The question is which of 8 films that contain indium has an ionisation energy of 5.695 eV, within 0.070 eV. We calculate the ionisation energy one candidate at a time, with HSE06 in VASP. Before these calculations, the structures had been relaxed with a different method, PBEsol.

The following table lists the band gap for each candidate, taken from earlier calculations.

```
candidate	crystal structure	film	band gap (eV)
NaInSe2(11-20)	R-3m	7.9 Å	2.77
InAgCl2(001)	–	9 Å, Ag at the surface	2.96
GaInSbAs(11-20)	R3m	10.8 Å	1.23
Ba9GaIn2N9(0001)	–	8 Å, In at the surface	1.42
AlInO3(10-10)	P6_3/mmc	8.5 Å	2.90
ScInO3(100)	C2/m	11.5 Å	3.61
InTe(010)	C2/m	8.9 Å	1.05
InCuSe2(110)	I-42d	6.1 Å	1.45
```

Among films that contain indium, a larger band gap has mostly gone with a higher ionisation energy in earlier results. We use this to decide which candidate to try.

Our first choice is Ba9GaIn2N9(0001). The result is 3.514 eV.

The result falls short of the target. Next comes ScInO3(100), with a larger band gap of 3.61 eV, and it gives 7.195 eV.

From a linear estimate based on the last two results, the target lies at a band gap of about 2.72 eV. The nearest remaining candidate, NaInSe2(11-20) with 2.77 eV, gives 6.051 eV.

That is too high, so we turn to a crystal with a smaller band gap: InCuSe2(110), whose band gap is 1.45 eV. It gives 5.783 eV.

Let us take stock. The results so far, read together with the guiding rule, place the wanted band gap between 1.42 eV and 1.45 eV, with 5.695 eV as the aim. No candidate we have not yet tried falls inside that window, so the search stops here. The nearest we came was 5.783 eV, for InCuSe2(110).